For KCl (rock salt), I searched for the share of Cl replaced by I that gives a transverse speed of sound of 1.46 km/s within 0.04 km/s, using PET-OMAD-S in UPET 0.3.1. There are no runs outside 0, 25, 75 and 100 %, so intermediate settings cannot be checked.

At 0 % the result is 2.19 km/s.

Result of the first run is too high, and it was taken at the outermost setting. The search therefore continues on the only side left, with 25 %, giving 1.89 km/s.

Fitting a line through the last two results puts the target near 61 %. I ran the nearest setting, 75 %: 1.48 km/s.

The target was 1.46 km/s, and this result is within the tolerance, which ends the search.